For BaCuO2 (Cmcm), the lattice parameter b depends on the share of O replaced by N. The aim is to find the setting that gives 16.602 Å within a tolerance of 0.006 Å, and CHGNet 0.3.0 calculations in the chgnet package are used for this. It is assumed that runs are possible at 0, 6.25, 12.5 and 25 % and at no other settings.

A starting value of 16.713 Å is obtained at 25 %. The first run was made at the extreme setting, and the value obtained is too high. Only settings on one side remain, so 12.5 % is taken next. It gives 16.666 Å. The target has been approached but not reached. Continuing in the same direction, 6.25 % is chosen, and 16.631 Å is obtained. Drawing a straight line through the two most recent results places the target at about 1.1 %. The calculation is carried out at 0 %, the setting closest to this, giving 16.599 Å. This value is accepted, as it lies within the tolerance of the target.